Calculations with PBE in Quantum ESPRESSO are used to determine the pressure at which the lattice parameter c of SrTi2PbO6 (P4/mmm) comes to 7.87 Å, within a tolerance of 0.01 Å. Runs can be made at 0, 3, 6, 9 and 12 GPa, but not at values in between or beyond these.

The search opens with a run at 0 GPa, and the result is 7.91 Å. The result up to this point is too high. It is known that pressure usually shortens the lattice parameters, so the setting has to be shifted accordingly, and with 3 GPa the calculation gives 7.87 Å. With this result inside the tolerance, the search stops, having taken two runs in total.